### Screening crystals of the Cu3Au type for a target lattice parameter a

The search is for a crystal among 9 crystals of the Cu3Au type whose lattice parameter a is 3.69 Å within 0.02 Å. Calculations with r2SCAN+rVV10 in VASP are done for one candidate at a time. For each candidate, the mean atomic mass is already available:

| candidate | mean atomic mass (u) |
|---|---|
| NiAg3 | 96 |
| Ni3Sn | 74 |
| TiNi3 | 56 |
| Fe3Pt | 91 |
| YPd3 | 102 |
| GaNi3 | 61 |
| ZrCd3 | 107 |
| ZnNi3 | 60 |
| PdRh3 | 104 |

Earlier results for crystals of the Cu3Au type indicate that those with a higher mean atomic mass mostly have a larger lattice parameter a, and the choice was guided by this.

The first candidate is Fe3Pt, for which a lattice parameter a of 3.73 Å is obtained.

The value is too high. A candidate with a lower mean atomic mass, Ni3Sn at 74 u, was calculated next and yields 3.68 Å.

This crystal is thus the one that was sought, found after two runs.